The task is to find the share of Sb replaced by Bi that brings the lattice parameter a of ScSb (rock salt) to 5.873 Å, within 0.007 Å. Each run uses PBEsol in VASP. Only the settings 0, 25, 50, 75 and 100 % are available for this search.

Starting at 75 %, the calculation gives 5.910 Å. The result lies above the target. A second run at 50 % shows the direction and gives 5.876 Å. This lies within the tolerance, so the search stops here.